**Which of the crystals that contain zinc has the linear thermal expansion coefficient at 300 K we want**

We're looking through 12 crystals that contain zinc for a linear thermal expansion coefficient at 300 K of 12.3 ×10⁻⁶/K, with a tolerance of 0.4 ×10⁻⁶/K. The linear thermal expansion coefficient at 300 K of each candidate is calculated with PET-OMAD-S in UPET 0.3.1 as we go.

Earlier calculations have the formation energy for all the candidates, listed below.

```
candidate,structure,formation energy (eV/atom)
MgZn2Te3,I-4m2,-0.53
ZnPt6Sn,Fm-3m,-0.37
Zn3HgTe4,P-43m,-0.33
Zn2SeS,P3m1,-0.74
LiZnN,half-Heusler,-0.36
SrZn2As2,P-3m1,-0.66
ZnCdSe2,R3m,-0.60
ZnBeTeSe,R3m,-0.53
Li4Zn4PN3,P-43m,-0.31
ZnCd2Se3,I-4m2,-0.59
CdZnS2,P3m1,-0.70
ZnCdSe2,P3m1,-0.59
```

So for crystals that contain zinc, earlier results say the formation energy and the linear thermal expansion coefficient at 300 K mostly rise together. A higher formation energy tends to mean a larger linear thermal expansion coefficient at 300 K, and we pick on that basis.

The search opens with ZnCd2Se3, with a linear thermal expansion coefficient at 300 K of 6.0 ×10⁻⁶/K.

Below the target. Next is ZnPt6Sn, whose formation energy is higher at -0.37 eV/atom, giving 12.4 ×10⁻⁶/K.

That matches 12.3 ×10⁻⁶/K, so the search ends here after two runs.